# Finding the share of Cd replaced by Hg at which CdCN2 (R-3m) reaches a target density

We sought the share of Cd replaced by Hg at which the density of CdCN2 (R-3m) reaches 6.262 g/cm³, within 0.100 g/cm³, using r2SCAN calculations in VASP. Runs can be carried out only at 0, 33.3, 66.7 and 100 %, with no intermediate settings.

Starting at 33.3 %, we obtain 5.549 g/cm³. Being too low, this value called for a second run to establish the direction, and at 0 % we find 4.755 g/cm³. From a straight line through the last two points, the target should lie at roughly 63 %. The run at 66.7 %, the nearest setting available, yields 6.305 g/cm³. This agrees with the target of 6.262 g/cm³ within the tolerance, and the search therefore ends here.

All runs described above are summarised below, listed in the sequence in which they were performed.

```
share replaced (%)	density (g/cm³)
33.3	5.549
0	4.755
66.7	6.305
```